### Selecting among crystals of space group I-4m2 by elastic constant C33

Using SevenNet-l3i5 in SevenNet, we calculate the elastic constant C33 of 14 crystals of space group I-4m2 one by one until a value of 80 GPa, within 10 GPa, is found. Earlier calculations provide the mean nearest-neighbour distance of each candidate, listed as follows.

| candidate | mean nearest-neighbour distance (Å) |
|---|---|
| ZnCd2Te3 | 2.783 |
| HfVNiSi2 | 2.451 |
| MgZn2Se3 | 2.510 |
| TiTaO4 | 2.009 |
| In3SbP2 | 2.649 |
| CoNi2Ru3Si3 | 2.367 |
| ZrNbSi2O8 | 1.724 |
| Ge4Sn | 2.545 |
| GdPdRuSi2 | 2.574 |
| CdHg2Te2Se | 2.809 |
| NiPtGe | 2.482 |
| ZrSi2Ge3 | 2.443 |
| Si9C | 2.256 |
| Co2PtIr | 2.642 |

The choice of candidates follows a trend from earlier results for crystals of space group I-4m2: a larger mean nearest-neighbour distance mostly comes with a lower elastic constant C33.

As the first candidate, CdHg2Te2Se has an elastic constant C33 of 44 GPa. Since the result falls short of the target, the next candidate has a smaller mean nearest-neighbour distance. This is ZnCd2Te3 (2.783 Å), which gives 49 GPa. This is below the target, so a crystal with a smaller mean nearest-neighbour distance is next: In3SbP2, with 2.649 Å. It gives 77 GPa. This crystal meets the target, and no further candidates are examined.